Which of 8 crystals that contain aluminium comes to a mean nearest-neighbour distance of 1.890 Å, within 0.020 Å, is found by calculating the candidates one after another with MACE-MPA-0+D3(BJ) in MACE. The mean atomic mass of every candidate is already known and is listed in the table below.

| candidate | mean atomic mass (u) |
|---|---|
| TaAl3O7 (Cmmm) | 34 |
| InAlN2 (Pmc2_1) | 42 |
| Al2Ga3Sb5 (I-4m2) | 87 |
| Al2GaSbAs2 (Imm2) | 66 |
| AlInS3 (R32) | 48 |
| HfZnAl2O6 (P-3m1) | 39 |
| AlP (zinc blende) | 29 |
| AlGa3P4 (R3m) | 45 |

In earlier results for crystals that contain aluminium, the mean atomic mass and the mean nearest-neighbour distance have mostly risen together, so that a higher mean atomic mass meant a larger mean nearest-neighbour distance. The search follows this trend.

1. First in line is InAlN2, with a result of 1.955 Å.
2. Too high, so we move to a lower mean atomic mass. The choice is HfZnAl2O6, whose mean atomic mass is 39 u, and its result is 1.896 Å.

That result lies within the tolerance, which makes this crystal the one being sought. The search ends after two runs.